Among 12 crystals of space group P1, I looked for one with a band gap of 1.32 eV within 0.20 eV, calculating the band gap with PBEsol in VASP 6.6.1 for one candidate at a time. The candidates and their known mean atomic masses are shown in the table below.

| candidate | mean atomic mass (u) |
|---|---|
| Li4Al2Ga2Te5Se3 | 68.51 |
| Re2MoSe4 | 112.04 |
| TiO2 | 26.62 |
| CdHg5Te6 | 156.75 |
| ZnBe2Cd3Se6 | 74.54 |
| Cd4Si3GeAs4P4 | 64.38 |
| Na3LiB4O8 | 15.45 |
| GaIn3Te3S | 103.63 |
| HfSi2GeO8 | 36.27 |
| K3NaH4S4 | 22.71 |
| TaNbN | 95.95 |
| ZrSiGeSnO8 | 36.55 |

Earlier results for crystals of space group P1 show that those with a higher mean atomic mass mostly have a smaller band gap. I used this trend to guide the choice of candidates.

I started the search with CdHg5Te6, whose band gap came out as 0.33 eV. The value falls short of the target. I therefore chose a candidate with a lower mean atomic mass, namely Re2MoSe4 (112.04 u), and obtained 0.94 eV. A straight line through the last two results puts the target at a mean atomic mass of about 84.19 u. Of the remaining candidates, ZnBe2Cd3Se6 comes closest, at 74.54 u, and it gave 1.26 eV. With this result inside the tolerance, I identified this crystal as the one sought.